We searched among 9 crystals of space group R-3m for one with an effective electron mass of 0.37 mₑ, within 0.01 mₑ, calculating the effective electron mass with PBEsol in CP2K for one candidate at a time. All calculations were performed on structures that had previously been relaxed with r2SCAN.

The candidates and their minimum direct gap, taken from earlier calculations, are summarised in the following table.

| candidate | minimum direct gap (eV) |
|---|---|
| HfSnO4 | 2.79 |
| NaAuBr2 | 0.74 |
| LiAuBr2 | 1.00 |
| Sr3Nb2O8 | 4.19 |
| HfGeO4 | 2.08 |
| HfTiO4 | 1.83 |
| Sc4InN5 | 1.33 |
| Ge3Sn3N8 | 0.59 |
| Sr3Ta2O8 | 4.02 |

Since earlier results for crystals of space group R-3m show that a larger effective electron mass is mostly found where the minimum direct gap is larger, the search was directed accordingly.

The first candidate, HfTiO4, gives an effective electron mass of 0.97 mₑ. The value exceeds the target, and we therefore selected Ge3Sn3N8, whose minimum direct gap of 0.59 eV is smaller. Its calculation gives 0.13 mₑ. Going by a linear estimate through the last two results, the target lies at a minimum direct gap near 0.94 eV. Among the remaining crystals, LiAuBr2 is closest with 1.00 eV, and it gives 0.23 mₑ. A straight line through the last two results puts the target at a minimum direct gap of about 1.57 eV. Of those left, Sc4InN5 comes nearest (1.33 eV), and it gives 0.37 mₑ. This candidate is accordingly the crystal in question, which brought the search to an end.